Shear strain between [11-20] and [1-100] and the mean nearest-neighbour distance of Bi3SbTe3Se3 (R3m)

Search log for Bi3SbTe3Se3 (R3m): which shear strain between [11-20] and [1-100] gives a mean nearest-neighbour distance of 2.9618 Å, with a tolerance of 0.0010 Å? Each point is a PBE+D3(BJ) calculation in the unnamed plane-wave code. Available settings for the runs: 0, +1.5, +3 and +4.5 %, and no others.

Starting point 0 % yields 2.9834 Å. With the starting run at the edge of the range and its value too high, all remaining candidates lie on one side. Result for +1.5 %: 2.9763 Å.

From the last two runs, a linear estimate gives roughly +4.6 %. The closest setting that can be run is +4.5 %, and it yields 2.9620 Å. This meets the tolerance. Search finished.